## Screening films with (0001) faces that contain phosphorus by minimum direct gap

Here the task is to find, among 8 films with (0001) faces that contain phosphorus, a crystal with a minimum direct gap of 0.431 eV, within 0.030 eV. The minimum direct gap is calculated in VASP with PBE, candidate by candidate. Earlier calculations give the mean nearest-neighbour distance of each candidate, as listed below.

```json
[
  {"candidate": "SrZnCdP2(0001)", "crystal structure": "–", "film": "15 Å, Zn at the surface", "mean nearest-neighbour distance (Å)": 2.711},
  {"candidate": "Ge15P2N18(0001)", "crystal structure": "–", "film": "8 Å, P at the surface", "mean nearest-neighbour distance (Å)": 1.840},
  {"candidate": "SrCd2P2(0001)", "crystal structure": "P-3m1", "film": "14.6 Å", "mean nearest-neighbour distance (Å)": 2.727},
  {"candidate": "SrMgCdP2(0001)", "crystal structure": "–", "film": "15 Å, Mg at the surface", "mean nearest-neighbour distance (Å)": 2.726},
  {"candidate": "GaP(0001)", "crystal structure": "R-3m", "film": "6.4 Å", "mean nearest-neighbour distance (Å)": 2.277},
  {"candidate": "Na3P(0001)", "crystal structure": "P6_3/mmc", "film": "17.5 Å", "mean nearest-neighbour distance (Å)": 2.898},
  {"candidate": "B6P(0001)", "crystal structure": "R-3m", "film": "7.9 Å", "mean nearest-neighbour distance (Å)": 1.730},
  {"candidate": "K3P(0001)", "crystal structure": "P6_3/mmc", "film": "15.2 Å", "mean nearest-neighbour distance (Å)": 3.350}
]
```

The choice of candidates rests on earlier results for films with (0001) faces that contain phosphorus: in these, a larger mean nearest-neighbour distance usually comes with a smaller minimum direct gap.

The calculation for the first candidate, GaP(0001), yields 2.120 eV. Too high a result calls for a larger mean nearest-neighbour distance. The choice falls on K3P(0001), whose mean nearest-neighbour distance is 3.350 Å, and it gives 0.334 eV. The result is too low. The next candidate therefore has a smaller mean nearest-neighbour distance: Na3P(0001), at 2.898 Å, which gives 0.447 eV. It is thus the crystal that was looked for.